LuH2 (fluorite): finding the volume per atom that gives the wanted pressure

Here we look for a volume per atom that brings the pressure of LuH2 (fluorite) to 2.1 GPa. The tolerance is 0.4 GPa. The runs use r2SCAN in the unnamed code. Only a fixed set of settings can be run: 9.957, 10.165, 10.58, 10.624 and 10.787 Å³.

The first try is at 9.957 Å³, and it gives 4.3 GPa. With the value too high, we look to what we know: a smaller volume means a higher pressure. This points to 10.165 Å³, which gives 2.0 GPa. That is within the tolerance, so the search stops here.